### Selecting one of the crystals of 5 elements by its density

Calculations with PBE in the unnamed code are run on 10 crystals of 5 elements, one after the other, until one has a density of 7.5 g/cm³ within 0.1 g/cm³. The candidates and their known mean atomic mass are listed here.

```
candidate,mean atomic mass (u)
YSc2AlSi4O14 (C2),24.64
Y2Al2GaInN6 (P1),41.70
AlGaCo2Cu2As2 (Pm),61.44
MgZnAl3InO8 (Cm),29.53
BaSrHfNbO6 (F-43m),59.23
LaMnCuIr2As12 (P-1),90.64
BaSrTiRuO6 (P4_2/mmc),46.99
ScAl2Ga2InN6 (Cm),36.44
Zr2WMoSi4Ge4 (Pmc2_1),72.09
Cd3Hg3Te2SeS3 (P31m),114.11
```

Earlier data on crystals of 5 elements show a trend. A higher mean atomic mass mostly comes with a higher density.

1. The search begins with LaMnCuIr2As12. The calculated density is 8.0 g/cm³.
2. Too high. Next is Zr2WMoSi4Ge4, whose mean atomic mass is lower at 72.09 u. The result is 7.5 g/cm³.

This meets the target of 7.5 g/cm³. The search ends here.